### Biaxial strain in the (001) plane as a handle on the density of Mo4Te5S3 (Pm)

At which biaxial strain in the (001) plane does the density of Mo4Te5S3 (Pm) reach 6.93 g/cm³, to within 0.02 g/cm³? We answer this with PBE+D3(BJ) calculations in GPAW. We can run the calculations at -1.5, 0, +1.5 and +3 %, and at no other settings.

The search begins with a run at -1.5 %, which gives 7.27 g/cm³.

The current result is too high. We know that stretching a crystal usually lowers its density, so we move to 0 %, and the value there is 7.10 g/cm³.

A straight line through the last two runs reaches the target at about +1.5 %. The nearest available setting is +1.5 %, which gives 6.94 g/cm³.

This is within the tolerance, so the search ends here.